## Searching among crystals of space group C2 for a prescribed band gap

Which of 14 crystals of space group C2 attains a band gap of 1.5 eV, within a tolerance of 0.2 eV? Candidates are calculated in turn, at the PBE level in the unnamed plane-wave code.

The mean nearest-neighbour distance of every candidate is already known from previous calculations. The values are as follows.

\begin{tabular}{lr}
\hline
candidate & mean nearest-neighbour distance (Å) \\
\hline
Ti6WMoC2N2 & 2.05 \\
Ti3Se2O4 & 1.94 \\
YSc4InN6 & 2.26 \\
Sc4AlInN6 & 2.18 \\
CsMnAs2Te7 & 2.81 \\
Nb4As3P & 2.59 \\
LaYTa2O8 & 1.98 \\
Rb4Ni3Pd3S8 & 2.53 \\
CdSi2SnO7 & 1.73 \\
Ga2AsP & 2.42 \\
SrAg4SnO4 & 2.14 \\
TaNb3N4 & 2.22 \\
ZrSi2O6 & 1.67 \\
Na3LiAl4O8 & 1.88 \\
\hline
\end{tabular}

In earlier results for crystals of space group C2, the mean nearest-neighbour distances and band gaps have mostly moved in opposite directions, a larger mean nearest-neighbour distance usually meaning a smaller band gap. The selection follows this pattern. The first candidate is Ti6WMoC2N2, whose band gap comes out at 0.0 eV. This is too low, so a crystal with a smaller mean nearest-neighbour distance is taken next: ZrSi2O6, whose mean nearest-neighbour distance is 1.67 Å. It gives 5.2 eV. Joining the last two results by a straight line suggests a mean nearest-neighbour distance near 1.94 Å. Among those left, Ti3Se2O4 (1.94 Å) is the nearest and gives 1.4 eV. This is the crystal that was sought, and the search ends after three runs.